At which biaxial strain in the (001) plane does the strain normal to the plane of GdSn3 (Cu3Au type) reach -2.75 %, within 0.30 %? This is determined by calculations with r2SCAN in VASP 6.6.1. Calculations can be carried out at -2, -1, +1 and +2 % and at no other settings.

Starting at -1 %, a value of 1.67 % is found. Because a crystal that is stretched in a plane usually gets thinner across it, and the value obtained so far is too high, the search was moved to +2 %. This run gave -2.71 %. This is within the tolerance, and the search ends.